I searched for the strain along [11-20] under uniaxial stress that gives Si2GeSn (R3m) a volume per atom of 24.58 Å³, accepting a deviation of 0.01 Å³. All runs used PBE with VASP 6.6.1. No settings other than -1.5, -1, -0.5 and 0 % can be used for the runs.

At 0 %, the calculation gives 24.79 Å³.

Because stretching a crystal usually gives it more volume, and the current value is too high, the appropriate next step is -0.5 %. The run there gives 24.72 Å³.

Linearly, the target would be reached at about -1.50 %. The nearest setting available is -1.5 %, and it yields 24.58 Å³.

This agrees with 24.58 Å³ within the tolerance, so no further runs are needed.

For completeness, the runs are listed here in the order in which they were done.

| strain (%) | volume per atom (Å³) |
|---|---|
| 0 | 24.79 |
| -0.5 | 24.72 |
| -1.5 | 24.58 |